# Searching among crystals that contain copper for a target maximum atomic spin moment

Among 10 crystals that contain copper, a crystal is sought with a maximum atomic spin moment of 1.17 μB, within a tolerance of 0.20 μB. The maximum atomic spin moment of each candidate is calculated in turn with PBE+U, using VASP. For each candidate, the volume per atom has been determined in earlier calculations. These values are collected below.

| candidate | structure | volume per atom (Å³) |
|---|---|---|
| V3Cu3O8 | R-3m | 10.89 |
| FeCu3Ag4F12 | P-1 | 13.42 |
| Na4VCuO5 | Cmcm | 13.04 |
| LiGd4CuO7 | C2/m | 13.88 |
| Co6Cu4SO12 | Fmm2 | 13.80 |
| EuIn4Cu | Cmcm | 24.68 |
| Sr2Mn3CuO6 | Fmmm | 13.64 |
| EuAl8Cu4 | I4/mmm | 15.76 |
| K2MnCuF6 | P4mm | 14.53 |
| Mn3GaCu3O8 | C2/m | 13.62 |

Previous results for crystals that contain copper indicate that the maximum atomic spin moment is mostly larger where the volume per atom is larger. This relation informs the selection. FeCu3Ag4F12 is calculated first and gives 4.39 μB. Being too high, this value points to a crystal with a smaller volume per atom. V3Cu3O8, with 10.89 Å³, is calculated next and gives 1.31 μB. With this value, the crystal meets the target of 1.17 μB and the search is complete after two runs.